### In search of the right pressure: the mean nearest-neighbour distance of Si2GeN4 (Pm)

Calculations with SevenNet-0, performed in SevenNet 0.13.0, are used to locate the pressure at which Si2GeN4 (Pm) has a mean nearest-neighbour distance of 1.72 Å, within 0.01 Å. Within this study, a crystal can be computed at 0, 5, 10 and 20 GPa only.

A first calculation at 0 GPa yields 1.76 Å. It is well established that pressure usually brings the atoms closer together. As the current result was too high, the setting 5 GPa was the sensible next choice, and it returned 1.75 Å.

A straight line through the previous two results meets the target at approximately 20.0 GPa. Running at the nearest available setting, 20 GPa, gives 1.72 Å. The value is acceptably close to 1.72 Å, and no further runs are required.